Searching among crystals that contain fluorine for a chosen band gap

Which of 12 crystals that contain fluorine has a band gap of 1.58 eV, within 0.20 eV? To answer this, PBEsol calculations are run in FLEUR MaX-R8.1 on one candidate after another. The crystal structures used here had been relaxed beforehand with r2SCAN. Each candidate's mean atomic mass is known from the outset and is listed below.

| candidate | structure | mean atomic mass (u) |
|---|---|---|
| InF3 | R-3c | 42.95 |
| BaYSe2F | P4/mmm | 80.64 |
| Cs2NiF6 | Fm-3m | 48.72 |
| LiF | zinc blende | 12.97 |
| BiF3 | ReO3 type | 66.49 |
| Na3InF6 | Fm-3m | 29.78 |
| ZnF2 | rutile | 34.46 |
| CaPbF4 | P4/mmm | 53.88 |
| K3InF6 | Fm-3m | 34.61 |
| La2HS2F | P-6m2 | 60.32 |
| K3Mg2CdF9 | P-3m1 | 29.95 |
| SnSF2 | P4/mmm | 47.19 |

Among crystals that contain fluorine, earlier results show that those with a higher mean atomic mass mostly have a smaller band gap. This trend guided the choice of candidates. The first candidate is La2HS2F, and its band gap comes out as 1.86 eV. As this is above the target, the next candidate is BiF3, whose mean atomic mass of 66.49 u is higher. Its calculation yields 2.99 eV. The result for BiF3 moved away from the target, contrary to the rule of thumb, which shows that the mean atomic mass is not the only factor. The search nevertheless continues. With the result too high, BaYSe2F is chosen next for its higher mean atomic mass of 80.64 u. It gives 1.49 eV. Since this lies within the tolerance, the crystal in question is the one sought, and the search stops after three runs.